A search is made among 9 crystals of three elements for a formation energy of -1.47 eV/atom, within 0.05 eV/atom. One candidate at a time is calculated, with MACE-MPA-0 in MACE.

Earlier calculations give the following values of mean nearest-neighbour distance for the candidates.

```
candidate           mean nearest-neighbour distance (Å)
IrRuO4 (Cmmm)                                     1.980
Cr3FeSi4 (R3)                                     2.313
SiPbO4 (I4_1md)                                   1.826
MgSiAs2 (P3m1)                                    2.412
Al2CoCu (Heusler)                                 2.508
Mn2CoSb (F-43m)                                   2.609
SrCu2O2 (I4_1/amd)                                1.978
AlCuS2 (R3m)                                      2.239
In2SbAs (P3m1)                                    2.726
```

Earlier results for crystals of three elements show that those with a larger mean nearest-neighbour distance mostly have a higher formation energy. This was used to guide the choice. The first candidate is In2SbAs, with a formation energy of -0.17 eV/atom. To bring the result down, IrRuO4 is calculated next, with a smaller mean nearest-neighbour distance of 1.980 Å. It gives -1.06 eV/atom. Above target, so the next candidate has a smaller mean nearest-neighbour distance: SiPbO4 at 1.826 Å, giving -1.70 eV/atom. A straight line through the last two points meets the target at a mean nearest-neighbour distance of about 1.881 Å. SrCu2O2 is taken as nearest, at 1.978 Å, and gives -1.48 eV/atom. The crystal sought has been found.